Finding the pressure that gives MoSi2 (I4/mmm) the wanted lattice parameter c

At which pressure does the lattice parameter c of MoSi2 (I4/mmm) reach 7.795 Å, within 0.005 Å? To answer this, we ran PBEsol calculations in VASP. Runs exist for 0, 3, 6 and 12 GPa and for no other settings.

We start at 0 GPa, which gives 7.824 Å.

The value so far is too high. Since pressure usually shortens the lattice parameters, the next setting to try is 6 GPa, which gives 7.766 Å.

A straight line through the last two runs reaches the target at about 3.0 GPa. The nearest available setting is 3 GPa, which gives 7.794 Å.

This hits the target. The setting is 3 GPa, with a value of 7.794 Å, found in three runs.